### Finding the pressure that gives Cr (bcc) a chosen shortest interatomic distance

At which pressure does the shortest interatomic distance of Cr (bcc) equal 2.291 Å, within 0.007 Å? Calculations with PBE in the unnamed code settle it. The search is limited to -2, -1, 0, 3, 7, 15, 30, 50, 75 and 100 GPa. Runs cannot be made at any other setting.

First run: at 0 GPa, the value is 2.466 Å. So far the result is too high. Since pressure usually brings the atoms closer together, the search moves to 15 GPa. That run gives 2.424 Å. The last step closed part of the gap. Going further, to 30 GPa, gives 2.389 Å.

The last two runs suggest, on a straight line, a setting of about 72.0 GPa. The nearest available one is 75 GPa. At 75 GPa, the value is 2.312 Å. Right direction, too small a step. The search continues at 100 GPa. It gives 2.279 Å. No available setting reaches 2.291 Å within the tolerance. The target lies between the results of 75 GPa and 100 GPa, which are neighbours. Of these, 100 GPa is closer, at 2.279 Å. The line joining the two results meets the target at about 90.9 GPa.